## Finding the biaxial strain in the (0001) plane that gives KLiTa2O6 (R3) a chosen band gap

At which biaxial strain in the (0001) plane does the band gap of KLiTa2O6 (R3) reach 3.310 eV, within 0.020 eV? Calculations with r2SCAN in the unnamed code answer this. The choice is limited to -1.5, -0.75, 0, +0.75 and +1.5 %, since runs are possible only there.

The first result, at +1.5 %, is 3.201 eV.

Too low at the end of the range: the first run leaves only one side to search. Running +0.75 % next gives 3.320 eV.

This meets the target of 3.310 eV within the tolerance after two runs.